I wanted the biaxial strain in the (100) plane at which InAlSb2 (Pmn2_1) has a density of 4.91 g/cm³, to within 0.01 g/cm³. To find it, I ran SevenNet-l3i5 in SevenNet. The only settings available for runs are -1.5, -0.75, 0, +0.75 and +1.5 %.

I began with 0 % and got 4.83 g/cm³.

The result so far is too low. Since stretching a crystal usually lowers its density, I moved to -1.5 %, which gives 4.91 g/cm³.

This lies within the tolerance, which ends the search after two runs.